Target: an in-plane stress of 1.7 GPa ± 0.3 GPa for Ti5TlS8 (C2/m). The setting varied is biaxial strain in the (001) plane, and each run is a PBEsol calculation in VASP 6.6.1. The available settings are limited to -2.4, -1.2, +1.2 and +2.4 %.

At -2.4 %, the starting point, the result is -3.9 GPa. It is known that more stretching needs more tensile stress. As the value at this point was too low, -1.2 % was chosen next and returned -1.8 GPa. The last two runs, joined by a straight line, point to about +0.8 %. Taking the nearest available setting, +1.2 %, gives 1.6 GPa. That lies close enough to 1.7 GPa, and the search stops after three runs.